Strain along [0001] under uniaxial stress and the volume per atom of HfTiCrN3 (P3m1)

We seek the strain along [0001] under uniaxial stress at which HfTiCrN3 (P3m1) has a volume per atom of 10.059 Å³, within 0.009 Å³. The answer comes from SevenNet-l3i5 calculations in SevenNet. The available settings are -2.4, -1.2, 0, +1.2 and +2.4 %. No others can be used.

First, a run at 0 %. It gives 10.015 Å³. A value that is too low calls for a change of setting. Since stretching a crystal usually gives it more volume, the change went toward +2.4 %. This gave 10.098 Å³. A linear estimate from the last two runs points to about +1.3 %. We run the closest setting, +1.2 %, and get 10.059 Å³. The result lies within the tolerance. No further runs are needed.